# How the lattice parameter a of Zn2SeS (R3m) depends on pressure

At what pressure does the lattice parameter a of Zn2SeS (R3m) come to 3.9188 Å, to within 0.0020 Å? I looked for it with PBE, run in SIESTA 5.4.2. At the moment the only settings I can compute are 0, 1, 2 and 3 GPa.

The first run, at 2 GPa, gives 3.9057 Å. Right now the value is too low. Since pressure usually shortens the lattice parameters, I moved to 0 GPa. The value there is 3.9408 Å. The linear estimate from the last two runs is about 1.3 GPa. I used 1 GPa, the closest setting, and got 3.9202 Å. That is close enough to the target of 3.9188 Å, and I stopped there.